Screening crystals that contain indium for a target longitudinal speed of sound

Among 12 crystals that contain indium, one with a longitudinal speed of sound of 7.50 km/s (tolerance 0.20 km/s) is sought. The longitudinal speed of sound is calculated candidate by candidate using SevenNet-0 in SevenNet. Earlier calculations give the following mean nearest-neighbour distance for the candidates:

\begin{tabular}{lrr}
\hline
candidate & structure & mean nearest-neighbour distance (Å) \\
\hline
Sc6InBiN8 & C2/m & 2.237 \\
Al3GaIn2N6 & P1 & 1.955 \\
In2CuPSe2 & I-4m2 & 2.512 \\
MgIn2N2F2 & F-43m & 2.091 \\
In4Sb2AsP & Pm & 2.676 \\
Mg3In2GeO8 & Cm & 1.971 \\
In2TeSe & P4/mmm & 3.064 \\
YScInN3 & I4mm & 2.296 \\
ScInN2 & P4/mmm & 2.304 \\
AlGa9In2N12 & Cm & 1.965 \\
In6Sb2AsP3 & Pm & 2.638 \\
In3SbAsP & P3m1 & 2.654 \\
\hline
\end{tabular}

In earlier results for crystals that contain indium, those with a larger mean nearest-neighbour distance have mostly had a lower longitudinal speed of sound. This trend, which holds for crystals that contain indium, is used to guide the choice. The search starts with YScInN3, which gives 6.80 km/s. Since this lies below the target, the next candidate is MgIn2N2F2, with a smaller mean nearest-neighbour distance of 2.091 Å. It gives 4.69 km/s. The result for MgIn2N2F2 moved away from the target, against the rule of thumb, so the mean nearest-neighbour distance is not all that counts. As the result is too low, the search moves to a smaller mean nearest-neighbour distance, choosing Al3GaIn2N6 (1.955 Å). This gives 7.43 km/s. That matches the target of 7.50 km/s, and the search stops after three runs.